The task is to find, among 11 crystals of space group Pm, one with a Debye temperature of 500.71 K ± 20.00 K. Candidates are calculated one by one with PET-MAD-S 1.6 in UPET 0.3.1. For each candidate, the mean nearest-neighbour distance is already known from earlier calculations. The values follow.

| candidate | mean nearest-neighbour distance (Å) |
|---|---|
| In4BiSbP2 | 2.663 |
| In8Sb3As5 | 2.675 |
| GaIn3Tl4C6 | 2.199 |
| Si4GePb2C5 | 1.972 |
| In8Sb3P5 | 2.604 |
| Zr3NbSi2Ge2 | 2.606 |
| In8Sb3N5 | 2.269 |
| ZnCd2HgTe2Se2 | 2.616 |
| Ti4NbRuC3N3 | 2.112 |
| Ca4Cl5F3 | 2.510 |
| SiC3N4 | 1.493 |

Among crystals of space group Pm, those with a larger mean nearest-neighbour distance mostly have a lower Debye temperature. Earlier results show this. The search uses it.

The first candidate is Zr3NbSi2Ge2. Its Debye temperature comes out at 443.33 K. The result is below the target, so a crystal with a smaller mean nearest-neighbour distance comes next. This is In8Sb3P5, with 2.604 Å. Its result is 239.98 K. The rule of thumb fails for In8Sb3P5, since the result moved away from the target. More than the mean nearest-neighbour distance plays a role. The search goes on. To bring the result up, we pick a crystal with a smaller mean nearest-neighbour distance, namely In8Sb3N5 at 2.269 Å. The calculation gives 198.11 K. In8Sb3N5 moved the result the wrong way despite its mean nearest-neighbour distance. The mean nearest-neighbour distance does not decide everything. The search continues. Since the result is too low, Si4GePb2C5 is taken next, with its smaller mean nearest-neighbour distance of 1.972 Å. It gives 492.04 K. This is the crystal sought. The search took four runs.